At which pressure does LiSn2BiO6 (R3) reach a lattice parameter a of 5.483 Å, within 0.005 Å? Runs with PBEsol in VASP answer this. Only 0, 2, 4, 6 and 8 GPa are open for calculation.

Run 1: 0 GPa, result 5.576 Å. As pressure usually shortens the lattice parameters, a value that is too high calls for a step toward 2 GPa. That run gives 5.549 Å.

The last two runs put the target at about 6.9 GPa on a straight line. The closest setting, 6 GPa, gives 5.501 Å. Drawing a line through the last two results gives about 7.5 GPa. At 8 GPa the result is 5.480 Å. The target is met within tolerance after four runs. No further runs.

The table gives all runs described here, in chronological order.

| pressure (GPa) | a (Å) |
|---|---|
| 0 | 5.576 |
| 2 | 5.549 |
| 6 | 5.501 |
| 8 | 5.480 |